The question addressed here is at which biaxial strain in the (001) plane the mean nearest-neighbour distance of Ba2CaWS6 (I4/m) equals 2.5561 Å to within 0.0010 Å. Calculations with PET-MAD-S 1.6 in UPET are used to answer it. The available runs are restricted to the settings -3, -2, -1 and 0 %.

The initial run is made at 0 % and gives 2.5802 Å. As the current value is too high and stretching a crystal usually moves its atoms apart, the search moves to -2 %. The result there is 2.5627 Å. A straight line through the last two runs reaches the target at about -2.8 %. The nearest available setting is -3 %, which gives 2.5556 Å. With this result the target of 2.5561 Å is met within the tolerance, and the search ends.